**Worked exercise: finding the biaxial strain in the (001) plane that gives NiO (rock salt) a chosen strain normal to the plane**

Problem: at which biaxial strain in the (001) plane does the strain normal to the plane of NiO (rock salt) reach 1.492 %, within 0.200 %? We answer this with calculations using rev-vdW-DF2 in VASP. Runs are possible only at the settings -1.5, -0.75, +0.75 and +1.5 %.

Start with a run at -0.75 %. This gives 0.503 %.

The value so far is too low. We know that a crystal that is stretched in a plane usually gets thinner across it. This tells us which side to search. The next setting is -1.5 %, and it gives 1.630 %. The result at -1.5 %, 1.630 %, is close enough to 1.492 %. We stop after two runs.